Finding the biaxial strain in the (0001) plane that gives AlGa2N3 (P3m1) a chosen minimum direct gap

This search looks for the biaxial strain in the (0001) plane that gives AlGa2N3 (P3m1) a minimum direct gap of 3.743 eV, to within 0.010 eV. Each run is an HSE06 calculation in VASP. Calculations are available only at -2, -1, 0, +1 and +2 %.

A first calculation at 0 % yields 3.811 eV. The value is above the target. The direction is not yet known, so a second run follows at -2 %. The result is 3.897 eV. A linear estimate from the last two runs puts the target near +1.6 %. The closest setting is +2 %, which gives 3.621 eV. The runs at 0 % and +2 % enclose the target. The next run, at +1 %, gives 3.748 eV. The value is within the tolerance of the target, so the search stopped. An interpolation between the runs places exactly 3.743 eV at about +1.04 %.